## Finding the strain along [0001] under uniaxial stress that gives GeSn2Pb (P3m1) the wanted volume per atom

The question for GeSn2Pb (P3m1) is at which strain along [0001] under uniaxial stress its volume per atom reaches 33.2 Å³, within 0.1 Å³. I am answering it with SCAN calculations in VASP 6.6.1. Runs are possible only at -3, -2, -1 and 0 %, so the answer has to come from these settings.

My first calculation was at -1 %. The result is 33.0 Å³.

The value so far was too low. Since stretching a crystal usually gives it more volume, I moved to 0 %, on the side this points to, and obtained 33.2 Å³.

This meets the target within the tolerance, so I concluded the search after two runs.